The task is to find, among 9 crystals of space group R3m, a crystal with a density of 4.6 g/cm³ within 0.2 g/cm³. We calculate one candidate after another with SevenNet-l3i5+D3(BJ), using SevenNet. The table below lists the known mean atomic mass of each candidate.

| candidate | mean atomic mass (u) |
|---|---|
| ScZn3GaO6 | 37 |
| Mg2PCl | 29 |
| Si4SnC5 | 29 |
| BiSb3Te6 | 134 |
| CuHClF | 30 |
| Si3CO8 | 19 |
| ScGaO3 | 33 |
| MoSeS | 69 |
| Cd3Hg4Se3S4 | 107 |

For crystals of space group R3m, earlier results link a higher mean atomic mass to a higher density in most cases, and this guides the choice.

1. The search opens with Cd3Hg4Se3S4, which gives 6.6 g/cm³.
2. To bring the result down, we look for a crystal with a lower mean atomic mass. ScZn3GaO6, at 37 u, gives 5.1 g/cm³.
3. Since the last value is too high, the next candidate is Mg2PCl, with a lower mean atomic mass of 29 u. We obtain 2.0 g/cm³.
4. A straight line through the last two results places the target at a mean atomic mass of about 36 u. Of the remaining candidates, ScGaO3 comes closest (33 u), and it gives 4.6 g/cm³.

That is close enough to 4.6 g/cm³, and the search ends with this crystal.